Searching crystals that contain niobium for a chosen effective electron mass

To find which of 10 crystals that contain niobium reached an effective electron mass of 0.338 mₑ, within 0.030 mₑ, candidates were calculated singly with PBE in Quantum ESPRESSO. The minimum direct gap of the candidates had been calculated before, and the values appear in the table below.

```json
[
  {"candidate": "NbBiO5", "structure": "Cc", "minimum direct gap (eV)": 0.70},
  {"candidate": "YNbO4", "structure": "Imm2", "minimum direct gap (eV)": 3.98},
  {"candidate": "TaNbAg2O6", "structure": "P4/m", "minimum direct gap (eV)": 1.36},
  {"candidate": "Ba2NbBiO6", "structure": "Fm-3m", "minimum direct gap (eV)": 2.27},
  {"candidate": "KNaNbSbO6", "structure": "F-43m", "minimum direct gap (eV)": 2.25},
  {"candidate": "TaNbAg2O6", "structure": "R-3", "minimum direct gap (eV)": 1.65},
  {"candidate": "NbNO", "structure": "I4_1md", "minimum direct gap (eV)": 1.50},
  {"candidate": "TaNbH2O6", "structure": "R-3", "minimum direct gap (eV)": 2.66},
  {"candidate": "Na2TaNbO6", "structure": "P4/m", "minimum direct gap (eV)": 2.26},
  {"candidate": "Y2ScNbO7", "structure": "Cm", "minimum direct gap (eV)": 4.28}
]
```

Earlier results for crystals that contain niobium showed that those with a larger minimum direct gap mostly had a larger effective electron mass, and this guided the choice. The calculation for Na2TaNbO6, the first candidate, gave 0.436 mₑ. The value was too high, pointing to a smaller minimum direct gap. The next candidate, KNaNbSbO6 with 2.25 eV, gave 0.346 mₑ. With that result, the search had found its crystal after two runs.